## Finding the biaxial strain in the (001) plane that sets the volume per atom of Si3Ge3N8 (Pm)

We wish to know the biaxial strain in the (001) plane at which the volume per atom of Si3Ge3N8 (Pm) comes to 11.74 Å³, give or take 0.02 Å³. Calculations with PBE, carried out in VASP 6.6.1, will settle the question. Only the settings -1.6, -0.8, 0, +0.8 and +1.6 % can be computed. Intermediate values are not available.

The first run, at −1.6 %, gives 11.39 Å³. As the current value is too low and stretching a crystal usually gives it more volume, the search moves to −0.8 %. This gives 11.51 Å³.

A linear estimate from the last two runs puts the target at roughly +0.73 %. The nearest setting we can use is +0.8 %, and there the result is 11.74 Å³. This meets the target of 11.74 Å³ within the tolerance, and the search ends after three runs.

The table that follows lists each run in turn, in the order in which it was made.

| strain (%) | volume per atom (Å³) |
|---|---|
| −1.6 | 11.39 |
| −0.8 | 11.51 |
| 0.8 | 11.74 |